### A search among crystals of space group Cc for a given volume per atom

Among 10 crystals of space group Cc, one with a volume per atom of 17.581 Å³, within 0.500 Å³, is sought. Calculations with PET-OMAD-S in UPET 0.3.1 are run one candidate at a time.

The candidates and their known mean atomic masses are listed below.

```
candidate  mean atomic mass (u)
Ga3AlN4                      37
GaIn2AsP2                    73
ScAl3N4                      23
HfSi2N4                      42
TiSi2N4                      23
Si3Ge3N8                     30
GaAl3As4                     56
ZrSi2N4                      29
Cu2GeS3                      49
SiS2                         31
```

For crystals of space group Cc, earlier results link the mean atomic mass and the volume per atom. A higher mean atomic mass mostly means a larger volume per atom. The choice of candidates follows this rule. First, HfSi2N4 is calculated. The result is 10.601 Å³. Since the value is too low, we move to a higher mean atomic mass. The candidate is GaAl3As4 (56 u), which gives 22.869 Å³. A linear estimate from the last two results gives a mean atomic mass of about 50 u. The closest remaining candidate is Cu2GeS3, at 49 u. It gives 17.903 Å³. This crystal is the one we looked for. The search ends here.